Exercise: setting the volume per atom of NiSi3P4 (I-42m) by changing the biaxial strain in the (001) plane

We want to know at which biaxial strain in the (001) plane the volume per atom of NiSi3P4 (I-42m) comes to 17.68 Å³, allowing 0.03 Å³ either way. PBEsol calculations in GPAW will tell us. The available runs cover -1, 0, +1 and +2 %, and no other settings.

The calculation at 0 % comes out at 17.31 Å³. At this point the result is too low, and stretching a crystal usually gives it more volume. The search therefore continues with +1 %, which yields 17.49 Å³. From a straight line through the last two points, the target should lie near +2.1 %. The closest setting we can use is +2 %, and there the result is 17.66 Å³. This is within the tolerance, so the search ends here.